# Which biaxial strain in the (001) plane gives NiPtSiGe (Pm) the wanted volume per atom

Runs with PBE in VASP 6.6.1 determine at which biaxial strain in the (001) plane the volume per atom of NiPtSiGe (Pm) equals 14.468 Å³, within 0.040 Å³. We can run calculations only at -1.5, 0, +1.5 and +3 %.

The search begins at 0 %, with a result of 14.585 Å³. The value so far is too high. Since stretching a crystal usually gives it more volume, the search moves to -1.5 %, which gives 14.379 Å³. The target of 14.468 Å³ lies between the results for -1.5 % and 0 %, which are neighbouring settings, but neither result falls within the tolerance. The closest is -1.5 %, with 14.379 Å³. A straight line between the two results reaches the target at about -0.9 %.